For Hf2TiNbO8 (P-42m), the strain along [001] under uniaxial stress giving a volume per atom of 10.803 Å³, to within 0.008 Å³, was sought through a series of calculations with MACE-MPA-0 in MACE 0.3.16. At no setting other than -1.6, -0.8, 0, +0.8 and +1.6 % was a run possible.

The first run, at +0.8 %, gave 10.886 Å³.

−0.8 % was tried next and gave 10.804 Å³. It had been chosen because the value was too high and because stretching a crystal usually gives it more volume. This lay within the tolerance, and no further settings were tried.